Screening crystals that contain oxygen for a chosen band gap

The aim is to find, among 8 crystals that contain oxygen, a crystal whose band gap is 1.293 eV to within 0.060 eV. Each candidate is calculated in turn with PBE+D3 using Quantum ESPRESSO. These calculations start from structures that had already been relaxed with r2SCAN+D3(BJ).

For all candidates the mean atomic mass is known in advance, as shown in the following table.

```
candidate	mean atomic mass (u)
MgSnO2 (P2_1/m)	44
CdSn3O4 (Pmm2)	67
ZnSnO2 (P4/nmm)	54
ZnSn5O6 (Pmm2)	63
Hg2SnPbO5 (P3m1)	90
BaHg2SnO5 (P3m1)	82
ZnCuSn2O4 (P4mm)	54
MgSnO2 (P4/nmm)	44
```

In earlier results for crystals that contain oxygen, those with a higher mean atomic mass have mostly had a smaller band gap, and this guides the choice here.

The first candidate is BaHg2SnO5, and its band gap comes out at 0.000 eV.

The result is too low, so a crystal whose mean atomic mass is lower comes next. That is ZnSnO2 (54 u), which gives 1.280 eV.

This crystal fits the requirement, so no further candidates need to be checked.